Target: a formation energy of -0.498 eV/atom, within 0.020 eV/atom, among 11 crystals of space group R3m that contain phosphorus. Candidates are run one by one with PBE+D3(BJ) in CP2K.

Each candidate's mean atomic mass is known beforehand, as listed below.

| candidate | mean atomic mass (u) |
|---|---|
| Cd2PCl | 72.8 |
| GePbP2 | 85.4 |
| Al5As3P2 | 42.2 |
| AlGa3P4 | 45.0 |
| Ga3SbP4 | 56.9 |
| Al4AsP3 | 34.5 |
| Al3Ga2As4P | 55.1 |
| GaAlP2 | 39.7 |
| Al2PN | 24.7 |
| CdSnBiP | 117.8 |
| Ga2In5As6P | 85.3 |

Among crystals of space group R3m that contain phosphorus, a higher mean atomic mass has mostly gone with a higher formation energy in earlier results, and the choice follows this.

Cd2PCl is run first and yields -0.393 eV/atom.

The result exceeds the target, so the search moves to a lower mean atomic mass: Al3Ga2As4P (55.1 u) yields -0.407 eV/atom.

That is too high, so a crystal with a lower mean atomic mass is next: AlGa3P4, at 45.0 u. It gives -0.495 eV/atom.

This is the crystal the search was for, and no further candidate is checked.